### Thickness of a film with (0001) faces and the mean nearest-neighbour distance of Ga3Pt2 (P-3m1)

For Ga3Pt2 (P-3m1), we look for the thickness of a film with (0001) faces at which the mean nearest-neighbour distance equals 2.5595 Å within a tolerance of 0.0010 Å. The answer is found by running PBEsol calculations in GPAW at several settings. Runs can be carried out at 5.2, 10.4, 15.6 and 20.9 Å and at no other settings.

The initial run is made at 5.2 Å and gives 2.5772 Å. The search began at one end of the settings, where the result turned out too high. Only one direction was left open after that, and the following run, at 15.6 Å, gave 2.5592 Å. This is within the tolerance of the target, so the search ended here after two runs.